Using UPET with PET-OMAD-S, we change the share of Fe replaced by Mn for Fe (fcc) until its entropy at 298 K lies within 0.20 J/(K·mol of atoms) of 26.27 J/(K·mol of atoms). Runs can be done only at 0, 25, 50, 75 and 100 %.

The run at 25 % comes first and returns 25.52 J/(K·mol of atoms).

The value is too low, and with only one run the direction is open, so a second run is made at 50 %. Result: 26.22 J/(K·mol of atoms).

The result is close enough to 26.27 J/(K·mol of atoms), and the search ends here.